A target ionisation energy among films with (010) faces

Among 8 films with (010) faces, one with an ionisation energy of 4.56 eV is sought, within 0.08 eV. The ionisation energy comes from PBEsol+D3(BJ) runs in SIESTA, one candidate after the other. Before these calculations, each structure was relaxed with PBEsol. Known values of the band gap, from earlier calculations:

```json
[
  {"candidate": "Cd2SeS(010)", "crystal structure": "Pmc2_1", "film": "7.3 Å", "band gap (eV)": 1.498},
  {"candidate": "GaIn3N4(010)", "crystal structure": "Cm", "film": "5.2 Å", "band gap (eV)": 0.510},
  {"candidate": "ZnCd3Se4(010)", "crystal structure": "Cm", "film": "6.3 Å", "band gap (eV)": 2.071},
  {"candidate": "Na3AlGeSe(010)", "crystal structure": "Ima2", "film": "20.6 Å", "band gap (eV)": 0.503},
  {"candidate": "In2Ag3BiO6(010)", "crystal structure": "C2/m", "film": "10.2 Å", "band gap (eV)": 1.605},
  {"candidate": "Si2N2O(010)", "crystal structure": "Cmc2_1", "film": "11.0 Å", "band gap (eV)": 3.112},
  {"candidate": "Al2B2SbAs3(010)", "crystal structure": "Cm", "film": "7.4 Å", "band gap (eV)": 0.463},
  {"candidate": "SiGeO4(010)", "crystal structure": "Cmmm", "film": "12.3 Å", "band gap (eV)": 2.261}
]
```

Among films with (010) faces, a larger band gap has mostly gone with a higher ionisation energy in earlier results. The choice follows this trend. For Na3AlGeSe(010), the first candidate, the ionisation energy comes out as 2.14 eV. The result falls short of the target, so a crystal with a larger band gap follows. ZnCd3Se4(010), with 2.071 eV, gives 5.81 eV. A straight line through the last two results puts the target at a band gap of about 1.537 eV. Cd2SeS(010) comes nearest among those left, at 1.498 eV, and gives 5.66 eV. The result exceeds the target, so a crystal with a smaller band gap follows. GaIn3N4(010), with 0.510 eV, gives 5.15 eV. The search stops here. Judging by the results and the rule that guided the search, a crystal with 4.56 eV should have a band gap from 0.503 eV to 0.510 eV. No candidate still untried has a band gap in that window. The closest was GaIn3N4(010), with 5.15 eV.